**Matching the minimum direct gap of Ta3SbO10 (P4mm) to a target through the pressure**

Question: which pressure gives Ta3SbO10 (P4mm) a minimum direct gap of 2.317 eV, to within 0.007 eV? Runs with VASP 6.6.1 at the r2SCAN level settle it. Relaxation of the structures was done earlier with PBEsol. The calculations are limited to 0, 3, 6 and 9 GPa.

The first run, at 0 GPa, gives 2.167 eV. With the first run at an extreme setting and its value too low, the search can only continue to one side. 3 GPa gives 2.238 eV. A straight line through the last two runs reaches the target near 6.3 GPa. The nearest available setting, 6 GPa, gives 2.313 eV. That matches 2.317 eV within tolerance, so the search stops here, after three runs.